To find which of 8 crystals that contain aluminium reaches an effective hole mass of 0.7 mₑ within 0.1 mₑ, the candidates are calculated one after another with VASP at the PBE+D3 level. Structural relaxation preceded the calculations and was performed with PBEsol. Earlier calculations provide the band gap for every candidate, as summarised below.

| candidate | structure | band gap (eV) |
|---|---|---|
| AlGaInN3 | P2_1 | 1.7 |
| Al4GaAs5 | I-4 | 1.5 |
| Al4AsP3 | Amm2 | 1.3 |
| AlGa5N6 | P3m1 | 2.2 |
| Al2PBr | Pmn2_1 | 1.3 |
| AlIn4As3P2 | I-4m2 | 0.5 |
| Al3As2P | I-4m2 | 1.5 |
| LaAlO3 | Imma | 3.8 |

For crystals that contain aluminium, earlier results show that the band gap and the effective hole mass mostly rise together, with a larger band gap usually coinciding with a larger effective hole mass, and the search made use of this.

1. The first calculation, for AlIn4As3P2, returns 0.1 mₑ.
2. Because the last value is too low, Al4GaAs5 is chosen next for its larger band gap of 1.5 eV, yielding 0.2 mₑ.
3. Too low a result leads next to AlGa5N6, whose band gap of 2.2 eV is larger, and the calculation gives 0.5 mₑ.
4. The value lies below the target, which points to a candidate whose band gap is larger. For LaAlO3, with 3.8 eV, the result is 1.6 mₑ.

Taken together, the results obtained so far and the rule that guided the search place the desired crystal at a band gap between 2.2 eV and 3.8 eV, yet none of the untried candidates falls within that window. The closest value came from AlGa5N6, at 0.5 mₑ.